The goal is an electron affinity of 3.319 eV, within 0.060 eV, among 8 single layers. We calculate candidates one by one with rev-vdW-DF2 in Quantum ESPRESSO. All structures come from a prior relaxation with PBEsol.

The following table gives the band gap of the candidates, taken from earlier calculations.

| candidate | band gap (eV) |
|---|---|
| Bi4Sb2S9 | 0.76 |
| Bi4Sb2Te9 | 0.82 |
| SnSe | 0.72 |
| GeSe | 0.99 |
| PbSe | 1.22 |
| ZrHfP2ICl | 1.10 |
| Bi4Sb2Te4S5 | 0.58 |
| CdSe | 0.33 |

Earlier results for single layers suggest a rule of thumb. If the band gap is larger, the electron affinity is mostly smaller, and this steers the search.

We start with Bi4Sb2S9, which gives 5.411 eV. We need a lower result, so we take PbSe, with a larger band gap of 1.22 eV. The calculation gives 3.318 eV. This is the crystal we look for, and no further candidates are needed.